**Searching crystals of four elements for a chosen band gap**

In this example, the question is which of 12 crystals of four elements has a band gap of 2.50 eV, within 0.10 eV. We calculate the band gap for one candidate at a time, using LDA in GPAW 26.7.0. Before these calculations, the crystal structures had been relaxed with PBEsol.

The following table shows the mean atomic mass of each candidate, known in advance.

| candidate | structure | mean atomic mass (u) |
|---|---|---|
| Mg4SiSnO8 | F-43m | 27 |
| Co3Pd3PtW | P-4m2 | 109 |
| BaCaCu4O4 | I-4m2 | 50 |
| Zr2HfTiO8 | Cmm2 | 45 |
| HfGeSn2O8 | Pmmm | 51 |
| Zr2Hf3TiN6 | P2/m | 71 |
| Sr2ZnWO6 | P2_1/c | 52 |
| Pb3TeSeS | P3m1 | 143 |
| NbMnTlCo | F-43m | 103 |
| ZnBeCdTe3 | P3m1 | 95 |
| Sn4TeSe2S | Pmmm | 99 |
| NiCu2Ag3Sb2 | Amm2 | 94 |

Earlier results for crystals of four elements show that those with a higher mean atomic mass mostly have a smaller band gap. We can use this to guide the choice.

1. To start, we calculate HfGeSn2O8 and obtain 1.16 eV.
2. Because the result is too low, we choose Mg4SiSnO8, whose mean atomic mass of 27 u is lower. Its result is 3.10 eV.
3. Next, we draw a straight line through the last two results. It meets the target near a mean atomic mass of 34 u, so we take Zr2HfTiO8, the closest remaining candidate at 45 u, and get 2.43 eV.

That value is close enough to the target of 2.50 eV, and this crystal is the one the search was after. It took three runs.